At which biaxial strain in the (110) plane does the minimum direct gap of CaF2 (fluorite) reach 7.20 eV, within 0.01 eV? This is answered with LDA calculations in Quantum ESPRESSO. The crystal structures had been relaxed with HSE06 before these calculations. Calculations can be carried out only at the following settings: -3, -1.5, 0, +1.5 and +3 %.

A first run at 0 % yields 7.14 eV. Since the value is too low and a single run gives no direction, a second run follows at -1.5 %, giving 7.18 eV.

Since the last step was too small, the next run goes further, to -3 %, and gives 7.20 eV. Here the result falls within the tolerance, which concludes the search.